This section looks for the share of S replaced by Se at which the volume per atom of Cu3AsS4 (P-43m) comes to 19.6 Å³ (to within 0.2 Å³). The calculations use PET-OMat-S in UPET. Only the settings 0, 25, 50, 75 and 100 % are available for calculation.

The search starts at 100 %. The result there is 22.1 Å³. With the first setting already at the limit of the range and its result too high, every remaining candidate lies on one side. Next in line is 75 %, with a result of 21.2 Å³.

From the last two runs, a linear estimate places the target near 31 %. The run at 25 %, the nearest available, yields 19.5 Å³. That is close enough to the target to count, and the search ends here.